**Finding the strain along [001] under uniaxial stress at which ZrHf3O8 (P-42m) attains a target volume per atom**

I searched for the strain along [001] under uniaxial stress at which the calculated volume per atom of ZrHf3O8 (P-42m) equals 11.365 Å³ within 0.020 Å³. All runs used PBE in CP2K. Only a fixed set of settings could be run, namely -2, -1, 0, +1 and +2 %.

The starting point was 0 %, where the value came out as 11.264 Å³.

The last result was too low, and because stretching a crystal usually gives it more volume, the following run used +2 %. It returned 11.444 Å³.

A linear estimate from the last two results puts the target near +1.1 %. I used the closest available setting, +1 %, which gave 11.353 Å³.

With this value inside the tolerance, I ended the search, having made three runs.